### Finding the biaxial strain in the (0001) plane that sets the volume per atom of AlBSb2 (R3m)

The target is a volume per atom of 24.550 Å³ for AlBSb2 (R3m), within 0.040 Å³. The setting to vary is the biaxial strain in the (0001) plane. Each run uses PBE in the unnamed plane-wave code. The available settings are -1, -0.5, 0, +0.5 and +1 %, and no others.

The first run is at -0.5 %. It gives 23.948 Å³. The value so far is too low. We know that stretching a crystal usually gives it more volume. So the next setting is 0 %. It gives 24.138 Å³. The last two runs give a straight line. It reaches the target at about +1.08 %. We run at +1 %, the nearest setting, and get 24.529 Å³. That is close enough. The search took three runs.